What strain along [010] under uniaxial stress brings the minimum direct gap of GeSn3O8 (C2/m) to 1.088 eV? We accept anything within 0.009 eV and find it with PBEsol calculations in Quantum ESPRESSO 7.5. The settings we can run are -2.4, -1.6, -0.8 and 0 %, and those are the only ones available to us.

The first run is at 0 %, and it gives 0.895 eV. Since the first run sat at one end of the range and its value was already too low, there is only one direction left to go. So we move to −0.8 %, which gives 0.958 eV.

The linear estimate from the last two runs is about −2.45 %. We take −2.4 %, the nearest setting we have, which gives 1.082 eV. That is within the tolerance, and the search stops after three runs.